The biaxial strain in the (10-10) plane at which the volume per atom of Ti2GaCuO6 (R3) reaches 10.41 Å³ within 0.02 Å³ is sought. It is determined by MACE-MPA-0 calculations with MACE. Only -3.6, -2.4, -1.2 and 0 % are supported as settings for new runs.

The calculation at 0 % yields 10.56 Å³.
It is known that stretching a crystal usually gives it more volume. With the current value too high, −1.2 % was therefore chosen next, and 10.42 Å³ was obtained.
This result lies within the tolerance of the target value, so no further runs were made.